Here I try to find, out of 11 crystals of three elements, one whose density is 9.7 g/cm³ within 0.2 g/cm³. Each candidate is calculated separately with r2SCAN+SOC in the unnamed plane-wave code. For all candidates, the mean atomic mass is known in advance:

<table>
<tr><th>candidate</th><th>structure</th><th>mean atomic mass (u)</th></tr>
<tr><td>HfSi2O6</td><td>C222</td><td>37</td></tr>
<tr><td>La2CdCu</td><td>P4/mmm</td><td>113</td></tr>
<tr><td>GaAuS2</td><td>I-42d</td><td>83</td></tr>
<tr><td>Zr2TaGe6</td><td>C222</td><td>89</td></tr>
<tr><td>TiMoN2</td><td>P6_3/mmc</td><td>43</td></tr>
<tr><td>Zr3TaC4</td><td>Cmmm</td><td>63</td></tr>
<tr><td>ZrTi3N4</td><td>Pmmm</td><td>36</td></tr>
<tr><td>Zn2TeS</td><td>P3m1</td><td>73</td></tr>
<tr><td>TaWGe</td><td>P4/nmm</td><td>146</td></tr>
<tr><td>LaAlGe</td><td>I4_1md</td><td>80</td></tr>
<tr><td>In3Ru2Pb</td><td>Pmma</td><td>126</td></tr>
</table>

Earlier results for crystals of three elements show that those with a higher mean atomic mass mostly have a higher density. I used this to choose among the candidates.

For TiMoN2, the first candidate, I get 7.3 g/cm³. To bring the value up, I pick Zn2TeS, with a higher mean atomic mass (73 u), and get 5.0 g/cm³. Contrary to the rule of thumb, Zn2TeS took the value further from the target. The mean atomic mass clearly does not decide everything, and I go on. To bring the value up, I pick TaWGe, with a higher mean atomic mass (146 u), and get 14.8 g/cm³. A linear estimate from the last two results points to a mean atomic mass near 108 u. The closest remaining candidate is La2CdCu, at 113 u, which gives 7.0 g/cm³. From a straight line through the last two points, the target should lie at a mean atomic mass of about 124 u. Among the remaining crystals, In3Ru2Pb at 126 u is closest. It gives 9.6 g/cm³. This crystal meets the target of 9.7 g/cm³, which ends the search.